# Selecting from crystals that contain oxygen by shear modulus

Task: among 9 crystals that contain oxygen, identify one whose shear modulus is 36 GPa to within 5 GPa. The shear modulus is obtained with LDA calculations in CP2K, one crystal at a time.

The candidates and their formation energies, as found in earlier calculations, are given in the table.

| candidate | structure | formation energy (eV/atom) |
|---|---|---|
| SiO2 | rutile | -3.0558 |
| ScAlIn2O6 | P-6m2 | -2.6677 |
| ZnO | rock salt | -1.5311 |
| Cs2CdSeSO6 | R3m | -1.5787 |
| Sc2SeO2 | I4/mmm | -3.2032 |
| BiClO | P4/nmm | -1.3841 |
| BAsO4 | I-4 | -1.8509 |
| SiO2 | I4_1/amd | -2.9617 |
| ZnIn4CdO8 | F-43m | -1.6792 |

Earlier results for crystals that contain oxygen show that those with a higher formation energy mostly have a lower shear modulus. This guides the choice. The calculation for ZnO, taken first, gives 73 GPa. Since the value exceeds the target, we choose a higher formation energy: BiClO (-1.3841 eV/atom), which gives 35 GPa. That is close enough to the target, so this crystal is the answer.